Among 16 crystals of space group Pmmm, which reaches a shear modulus of 30 GPa to within 3 GPa? UPET calculations with PET-OMat-S, one candidate at a time, will tell. The volume per atom of each candidate is known from earlier calculations:

| candidate | volume per atom (Å³) |
|---|---|
| Co2NiPt | 12.21 |
| Sc4GaInN6 | 11.53 |
| FePdPt2 | 14.22 |
| Ti2V2Si3Ge | 14.21 |
| Zr3Hf | 23.02 |
| Mn2FeCoNi12 | 11.12 |
| Mn3In2Re3C2 | 13.58 |
| Hf2TiNbSi4 | 16.56 |
| Fe3CoNi8 | 11.00 |
| HfNb2VO8 | 12.13 |
| HfTiTa2Si4 | 16.02 |
| Sc4AlInFe2 | 18.05 |
| YScAlN3 | 11.77 |
| Mn2FeNi5 | 11.38 |
| TiTa7C8 | 11.12 |
| HfVGa4 | 16.59 |

Guide for the choice: in earlier results for crystals of space group Pmmm, the shear modulus was mostly lower where the volume per atom was larger.

First run: Mn2FeCoNi12, giving 92 GPa.

Above the target. Next is HfVGa4, whose volume per atom is larger at 16.59 Å³, with a result of 47 GPa.

A straight line through the last two results gives a target volume per atom of about 18.66 Å³. Sc4AlInFe2, at 18.05 Å³, is the closest one left and yields 47 GPa.

The result is above the target. We move to a larger volume per atom and take Zr3Hf (23.02 Å³), which gives 31 GPa.

This crystal matches the target value 30 GPa, so the search stops after four runs.